### Biaxial strain in the (110) plane needed for a given strain normal to the plane of Ir (fcc)

The question is at which biaxial strain in the (110) plane the strain normal to the plane of Ir (fcc) reaches 0.85 %, within 0.20 %. Calculations with r2SCAN in VASP 6.6.1 answer it. Runs are available only at -3, -1.5, +1.5 and +3 %.

The search starts at +3 %. The result is −1.50 %. The last result was too low. The next setting was chosen on the side indicated by a known effect. That effect is that a crystal that is stretched in a plane usually gets thinner across it. With −1.5 %, the value is 0.95 %. The search finished after two runs. The last result is within the tolerance. Between the runs, interpolation gives about −1.32 % for exactly 0.85 %.